We are given 12 films that contain phosphorus. We look for one whose minimum direct gap equals 1.58 eV to within 0.05 eV. Each candidate is calculated separately with PBEsol in Quantum ESPRESSO.

Earlier calculations provide one number per candidate, the mean nearest-neighbour distance. The table shows them.

| candidate | crystal structure | film | mean nearest-neighbour distance (Å) |
|---|---|---|---|
| AlP(10-10) | wurtzite | 16.7 Å | 2.3394 |
| Ga5As4P(11-20) | R3m | 7.9 Å | 2.4057 |
| Ga2AsP(11-20) | R3m | 7.8 Å | 2.3605 |
| In3SbP2(11-20) | P3m1 | 6.5 Å | 2.5814 |
| AlGaInP3(010) | Cm | 7.9 Å | 2.3683 |
| Al2AsP(110) | Pmn2_1 | 10.2 Å | 2.3551 |
| GaP(110) | zinc blende | 15.4 Å | 2.3402 |
| Mg3P2(111) | Pn-3m | 6.9 Å | 2.5132 |
| Ga2InAs2P(100) | I-4m2 | 8.1 Å | 2.4310 |
| AlBPN(010) | Cm | 7.7 Å | 1.7373 |
| Ga3AsP2(100) | I-4m2 | 5.8 Å | 2.3633 |
| B4PN3(010) | Cm | 6.8 Å | 1.5642 |

For films that contain phosphorus, earlier results link the mean nearest-neighbour distance to the minimum direct gap. A larger mean nearest-neighbour distance mostly comes with a smaller minimum direct gap. The search follows this trend.

Step 1: calculate AlP(10-10). The result is 1.81 eV.

The result exceeds the target. The next candidate should have a larger mean nearest-neighbour distance. We take Mg3P2(111), whose mean nearest-neighbour distance is 2.5132 Å, and obtain 1.36 eV.

A linear estimate from the last two results suggests a mean nearest-neighbour distance of about 2.4282 Å. Among those left, Ga2InAs2P(100) is nearest, at 2.4310 Å. Its result is 1.00 eV.

The rule of thumb fails for Ga2InAs2P(100). Its result lies further from the target. The mean nearest-neighbour distance is only a rough guide, and we continue. We are below the target. We therefore move to a smaller mean nearest-neighbour distance. The candidate GaP(110) has 2.3402 Å and gives 1.61 eV.

This lies within the tolerance. The search therefore stops at this crystal.